# Search over biaxial strain in the (0001) plane for a specified mean nearest-neighbour distance of Cd3HgSe2S2 (P3m1)

The aim is to establish, by PBEsol calculations in VASP, the biaxial strain in the (0001) plane at which the mean nearest-neighbour distance of Cd3HgSe2S2 (P3m1) equals 2.5874 Å to within 0.0010 Å. Only the settings 0, +1, +2 and +3 % are available for calculation.

We began at +1 %, which gives 2.5791 Å. With the current result too low, the search moves to +3 %, because stretching a crystal usually moves its atoms apart. The new value is 2.5947 Å. A straight line through the last two runs reaches the target at about +2.1 %. The nearest available setting is +2 %, which gives 2.5869 Å. This is within tolerance of the target, so the search ends after three runs.

For reference, all runs are tabulated below in chronological order.

```
strain (%)  mean nearest-neighbour distance (Å)
1                                        2.5791
3                                        2.5947
2                                        2.5869
```